At which strain along [010] under uniaxial stress does the minimum direct gap of Mg3CdI2N2 (Cmm2) reach 1.355 eV, within 0.007 eV? r2SCAN calculations in VASP answer this. All structures come from an earlier relaxation with PBEsol. Calculations are available only at the following settings: 0, +0.8, +1.6 and +2.4 %.

The search begins at +2.4 %, with a result of 1.308 eV. Since the first run sat at the edge of the available settings and fell short, the next run uses +0.8 % from the remaining side. The result is 1.397 eV. By a linear estimate, the target lies at about +1.56 %. The next run uses the nearest available setting, +1.6 %, and gives 1.353 eV. The result meets the target of 1.355 eV within the tolerance, so no further run is needed. The search took three runs.